## Which of the crystals of space group P3m1 has the wanted mean nearest-neighbour distance

We search 10 crystals of space group P3m1 for a mean nearest-neighbour distance of 2.491 Å, with a tolerance of 0.030 Å. Candidates are calculated one by one using r2SCAN in the unnamed code. The mean atomic mass of every candidate is already known and is listed below.

```
candidate,mean atomic mass (u)
SrCd2BiSb,128.6
ZrMo3CN3,54.1
Si3GeC4,25.6
GaIn3P4,67.3
ZrSi4C5,26.4
GaAlSb2,85.1
HfNbAlN3,56.7
HfTiNbN3,60.2
VSiC2,25.8
GaIn3N4,58.8
```

Earlier results for crystals of space group P3m1 show that those with a higher mean atomic mass mostly have a larger mean nearest-neighbour distance. This guides the choice of the next candidate. First we calculate GaIn3N4: the mean nearest-neighbour distance is 2.074 Å. We need a higher value and therefore a higher mean atomic mass. The next candidate, GaIn3P4 (67.3 u), yields 2.481 Å. This crystal meets the target of 2.491 Å, and the search stops here.